For ZrHf2SiO8 (Cm), the density should reach 6.92 g/cm³, within 0.04 g/cm³. The task is to find the pressure at which this happens. Each run is a PBE calculation in SIESTA. Runs are possible only at the following settings: 0, 2.5, 5, 7.5 and 10 GPa.

A first run is made at 0 GPa. It gives 6.49 g/cm³. So far the result is too low. Since pressure raises the density, the next setting should be 2.5 GPa. The run with 2.5 GPa gives 6.74 g/cm³.

The last two runs define a straight line. This line reaches the target at roughly 4.3 GPa. The run at the nearest setting, 5 GPa, gives 6.93 g/cm³. This result is within the tolerance of the target. The search ends here.